This section looks for a volume per atom of 24.4 Å³, within 0.6 Å³, among 10 crystals that contain barium. We compute the volume per atom of each candidate separately, with PBEsol in VASP 6.6.1.

The known mean atomic mass of the candidates is as follows.

| candidate | mean atomic mass (u) |
|---|---|
| Ba2V3Tl5O12 (P-42m) | 74.61 |
| BaRh2As2 (I4/mmm) | 98.60 |
| BaBe (WC type) | 73.17 |
| Ba3Sr5Ti8O24 (P2) | 40.43 |
| BaCeO3 (cubic perovskite) | 65.09 |
| BaRu4Sb12 (Im-3) | 117.81 |
| BaSi2 (CdI2 type) | 64.50 |
| BaPd2As2 (I4/mmm) | 100.00 |
| BaO2 (I4/mmm) | 56.44 |
| BaSrTi2O6 (P-1) | 41.67 |

Earlier work on crystals that contain barium shows a trend. A higher mean atomic mass mostly comes with a larger volume per atom. The next candidate is chosen with this in mind. We start with BaO2. The calculated volume per atom is 16.4 Å³. This lies below the target. We therefore try Ba2V3Tl5O12, whose mean atomic mass is higher, at 74.61 u. Its result is 27.4 Å³. A straight line through the last two results puts the target at a mean atomic mass of about 69.65 u. Of the crystals left, BaBe comes nearest, with 73.17 u. It gives 34.5 Å³. The calculation for BaBe moved away from the target. So the rule based on the mean atomic mass does not always hold. The search proceeds. Since the result is too high, BaSi2 comes next. Its mean atomic mass of 64.50 u is lower. The calculation gives 24.7 Å³. The crystal matches the target within the tolerance. The search ends.